Here we search for the biaxial strain in the (001) plane that brings the volume per atom of SrCaTi2O6 (Cmmm) to 11.476 Å³ within 0.030 Å³, using rigid-ion Morse in LAMMPS. Only -2, -1, 0, +1 and +2 % can be chosen as settings for a run.

We start at 0 % and obtain 11.713 Å³. The value so far is too high. Since stretching a crystal usually gives it more volume, the next run uses -2 %, which gives 11.474 Å³. This matches the target of 11.476 Å³ within the tolerance, so the search stops after two runs. By interpolation, the setting for exactly 11.476 Å³ is about -1.98 %.